What pressure gives H7C11N (P2_1/c) the minimum direct gap we are after

The question was at which pressure the minimum direct gap of H7C11N (P2_1/c) reaches 2.042 eV, to within 0.008 eV. I've tried to answer it with rVV10 calculations in the unnamed code. I should mention that I'm limited to 0, 1, 2 and 4 GPa, and runs at any other setting aren't possible.

A first calculation at 2 GPa came out at 1.938 eV.
This falls short of the target. With only one point it is unclear in which direction to move, so the next run was at 1 GPa, which gave 1.981 eV.
A linear estimate from the last two points puts the target at roughly -0.4 GPa, so the next run was at 0 GPa, the closest available setting, giving 2.040 eV.
That falls within the tolerance, so no further runs were needed.